Consider 14 sheets that contain tellurium. Using PBE+D3(BJ) in GPAW 26.7.0, we calculate the effective electron mass candidate by candidate until one reaches 0.416 mₑ within 0.060 mₑ. Earlier calculations give the band gap of each candidate, as listed in the table below.

| candidate | form | band gap (eV) |
|---|---|---|
| In4TeSeS2 | 2 layers | 1.1 |
| Al2TeSe | 2 layers | 1.4 |
| BiAsTeSe2 | 2 layers | 0.5 |
| In3TeSeS | 2 layers | 1.0 |
| AlGaIn2Te2Se2 | single layer | 1.2 |
| InTeI | 2 layers | 1.8 |
| CdMoTeO6 | single layer | 3.2 |
| Mo2TeS3 | single layer | 1.5 |
| ScBiSb2Te6 | 2 layers | 0.4 |
| Bi2Sb2Te2Se3S | 2 layers | 0.6 |
| CuTe2Cl | single layer | 0.8 |
| ZrGeTe4 | single layer | 0.6 |
| BiSbTe3 | 3 layers | 0.3 |
| Y2Bi2Te3Se3 | single layer | 1.4 |

Earlier results give a useful hint here. For sheets that contain tellurium, a larger band gap mostly goes together with a larger effective electron mass, so we can use the band gap of each candidate to guide the choice.

For In3TeSeS, our first candidate, the result is 0.167 mₑ.

We are below the target and therefore move to a larger band gap. For AlGaIn2Te2Se2, at 1.2 eV, we find 0.188 mₑ.

Since the result is too low, we choose Al2TeSe, whose band gap of 1.4 eV is larger. The calculation gives 0.426 mₑ.

This is the crystal we were looking for, and it took three runs to find it.